### Finding the pressure that gives TiAl3 (I4/mmm) a target Fermi velocity

We want the pressure at which TiAl3 (I4/mmm) has a Fermi velocity of 4.73 ×10⁵ m/s, give or take 0.01 ×10⁵ m/s. The runs below use PBEsol in VASP 6.6.1. The choice is limited to 0, 1.5, 3, 4.5 and 6 GPa, so any answer has to be one of those.

The first run, at 0 GPa, gives 4.63 ×10⁵ m/s. The first run already used the setting at the end of the range, and the value came out too low. That leaves only the settings on one side to try, so the next run was 3 GPa. It gave 4.69 ×10⁵ m/s. A straight line through the last two runs reaches the target at about 5.0 GPa. The nearest available setting is 4.5 GPa, which gives 4.71 ×10⁵ m/s. Fitting a straight line to the last two runs suggests 6.0 GPa. The closest setting on offer is 6 GPa, and the result is 4.73 ×10⁵ m/s. That meets the target within the tolerance, and the search ends here.

Here is the full list of runs, in the order I ran them:

| pressure (GPa) | mean Fermi velocity (×10⁵ m/s) |
|---|---|
| 0 | 4.63 |
| 3 | 4.69 |
| 4.5 | 4.71 |
| 6 | 4.73 |